Using PBE in the unnamed code, we look for the thickness of a film with (010) faces that brings the minimum direct gap of SiGeO4 (P2_1/c) to 3.107 eV, allowing a tolerance of 0.020 eV. No settings other than 4.4, 6.6, 8.7 and 10.9 Å were considered in the runs.

Starting at 10.9 Å, the result is 2.755 eV.

With the extreme setting already giving too low a value, the search can only proceed in one direction. The next run therefore uses 8.7 Å, and the value it gives is 2.805 eV.

The value approached the target but did not reach it. Moving on to 6.6 Å, the result is 2.887 eV.

That moved toward the target without reaching it. Continuing in the same direction to 4.4 Å gives 3.095 eV.

The value falls within the tolerance, and the search stops here, having used four runs.